**Tuning the density of HfPtSi (half-Heusler) through the biaxial strain in the (110) plane**

The question here is which biaxial strain in the (110) plane brings the density of HfPtSi (half-Heusler) to 11.90 g/cm³ within 0.02 g/cm³, and we address it with PBE in VASP. Because the runs could be performed only at -1, 0, +1 and +2 %, the search for the wanted value is restricted to these settings.

Starting at +2 %, the calculation returns 11.52 g/cm³. The value so far was too low. Because stretching a crystal usually lowers its density, the next run used +1 %, which gave 11.64 g/cm³. Following a linear estimate of about -1.2 % from the last two runs, we take the closest available setting, -1 %, which gives 11.91 g/cm³. This lies within the tolerance, so the search ends here.